**Tuning the in-plane stress of Ni2PdIrSi4 (Pm) by biaxial strain in the (010) plane**

At which biaxial strain in the (010) plane does the in-plane stress of Ni2PdIrSi4 (Pm) come to -3.364 GPa? The tolerance is 0.300 GPa. Runs are done with PET-OMat-S in UPET. The choice is limited to -2, -1, +1 and +2 %. Runs at other settings are not possible.

Starting point: -1 %. Result: -1.780 GPa. More stretching needs more tensile stress. The value so far is too high. So -2 % is tried next. It gives -3.465 GPa. This lies within the tolerance. The search ends. An interpolated estimate for exactly -3.364 GPa: about -1.94 %.